A target Fermi velocity of 4.651 ×10⁵ m/s for CrRh3 (Cu3Au type), within 0.020 ×10⁵ m/s, is approached by varying the strain along [111] under uniaxial stress, with each run computed using PBEsol in FLEUR MaX-R8.1. Structural relaxation was performed separately, using r2SCAN, before the properties were computed. The accessible settings were limited to 0, +1.2, +2.4 and +3.6 %, and no intermediate values were considered.

A value of 4.760 ×10⁵ m/s results from the initial calculation at 0 %. The value from the first run at an extreme setting was found to be too high, which left settings on one side only. +2.4 % was taken next and gave 4.608 ×10⁵ m/s. Linear estimation based on the last two runs gives a setting of about +1.7 %. The run at +1.2 %, the closest available, results in 4.696 ×10⁵ m/s. No setting meets the tolerance. The neighbouring settings +1.2 % and +2.4 % give results either side of the target of 4.651 ×10⁵ m/s, but neither lies close enough. The nearer is +2.4 %, with 4.608 ×10⁵ m/s, and a straight line between the two results reaches 4.651 ×10⁵ m/s at about +1.8 %.